# Determination of the biaxial strain in the (0001) plane yielding a specified minimum direct gap for ZnGeO3 (R-3)

For ZnGeO3 (R-3), the biaxial strain in the (0001) plane that brings the minimum direct gap to 3.56 eV within 0.02 eV was sought through calculations with r2SCAN in the unnamed plane-wave code. No settings other than -2.4, -1.2, 0, +1.2 and +2.4 % can be used in the calculations.

At 0 %, the first calculation yielded 3.36 eV. As the value was too low and the direction of change was not yet known, a second run was made at +2.4 %. It gave 2.99 eV. A straight line through the last two runs reaches the target at about −1.3 %. The nearest available setting, −1.2 %, gave 3.51 eV. The change was in the correct direction but insufficient. A run at −2.4 %, further along, gave 3.63 eV. The search was concluded without success. Neighbouring settings −2.4 % and −1.2 % give results on either side of 3.56 eV, but outside the tolerance. A linear estimate puts the target at roughly −1.7 %, while the best available result is 3.51 eV, for −1.2 %.